This section follows a search for the biaxial strain in the (001) plane at which the in-plane stress of SnPb3Te4 (P4/mmm) equals -3.4 GPa within 0.3 GPa, using PET-OMAD-S in UPET. The calculations can only be run at the following settings: -2.4, -1.2, +1.2 and +2.4 %.

We start at +2.4 % and obtain 2.4 GPa. As more stretching needs more tensile stress, and the present value is too high, the search moves towards +1.2 %. With this setting we obtain 1.3 GPa. The change was in the right direction, yet too small. Going further, to -1.2 %, gives -1.6 GPa. A straight line through the last two runs reaches the target at about -2.7 %. The nearest setting available is -2.4 %, which gives -3.4 GPa. This agrees with the target within the tolerance, which concludes the search.